At which share of Zr replaced by Nb does the lattice parameter a of Zr2N (rutile) reach 5.396 Å, within 0.003 Å? I answer this with PET-OMat-S calculations in UPET. Runs are available at 0, 6.25, 12.5 and 25 % and at no other settings.

The first run, at 0 %, gives 5.417 Å.

My first run used the setting at one end of the range, and its result came out too high. That leaves only settings on one side, so I ran 6.25 % next, which gives 5.396 Å. The value is close enough to 5.396 Å, so I end the search after two runs.